# Pressure needed for a given elastic constant C12 in SiC (zinc blende)

Calculations with PBE, run in VASP, were used to find the pressure that brings the elastic constant C12 of SiC (zinc blende) to 157.75 GPa, allowing a deviation of 2.00 GPa. Calculations for this entry are available only at 0, 2, 4 and 8 GPa.

At 0 GPa, the starting point, the calculation yields 126.91 GPa. The opening run sat at the end of the available range and fell short of the target. Only one direction is left to try, so 4 GPa follows, with a result of 142.19 GPa.

A straight line through the last two runs reaches the target at about 8.1 GPa. The nearest available setting is 8 GPa, which gives 157.20 GPa. With this the result falls inside the tolerance, so no further runs are needed.